**Selecting a crystal from the films that contain zinc by its electron affinity**

Calculations with VASP at the PBE level were carried out candidate by candidate to find which of 13 films that contain zinc has an electron affinity of 4.523 eV within 0.050 eV. The following table collects the band gaps of the candidates, which are known from earlier calculations.

| candidate | crystal structure | film | band gap (eV) |
|---|---|---|---|
| ZnS2(001) | Pa-3 | 6.0 Å | 1.483 |
| Zn2Cd3S5(010) | Cm | 4.0 Å | 2.309 |
| ZnBe3O4(010) | Amm2 | 6.8 Å | 0.495 |
| MgZn3O4(11-20) | P3m1 | 4.9 Å | 1.856 |
| ZnHgSeS(11-20) | P3m1 | 8.3 Å | 1.344 |
| MgZn5O6(10-10) | P31m | 9.9 Å | 1.544 |
| ZnGeSeC(11-20) | R3m | 3.5 Å | 1.570 |
| ZnS(10-10) | – | 10 Å, S at the surface | 2.240 |
| Zn3GeO4(11-20) | R3m | 5.1 Å | 1.383 |
| ZnAs(010) | Pbca | 11.0 Å | 0.748 |
| Li3Zn2SbO6(010) | C2/m | 9.2 Å | 2.344 |
| Mg5ZnO6(100) | C2/m | 6.4 Å | 2.928 |
| Zn4CdTeS4(11-20) | R3m | 6.0 Å | 1.906 |

The choice among the candidates is guided by earlier results for films that contain zinc, in which a larger band gap mostly came with a smaller electron affinity.

The first candidate is Li3Zn2SbO6(010), with a calculated electron affinity of 3.378 eV.

Since the result falls short of the target, we moved to a smaller band gap and calculated ZnHgSeS(11-20) (1.344 eV), obtaining 4.506 eV.

This crystal is therefore the one that was looked for, and the search ends after two runs.